Calculations with MACE-MPA-0+D3(BJ) in MACE are used to find the strain along [100] under uniaxial stress at which the volume per atom of MgZn5O6 (Cm) comes to 12.177 Å³, within 0.008 Å³. Calculations can be run only at the settings -2.4, -1.2, 0, +1.2 and +2.4 %, so the answer has to be taken from among these values.

The first run, at 0 %, gives 12.100 Å³.

It is known that stretching a crystal usually gives it more volume. As the value obtained so far is too low, the search moves to +2.4 %, and the result there is 12.172 Å³.

The result lies within the tolerance, and the search stops here.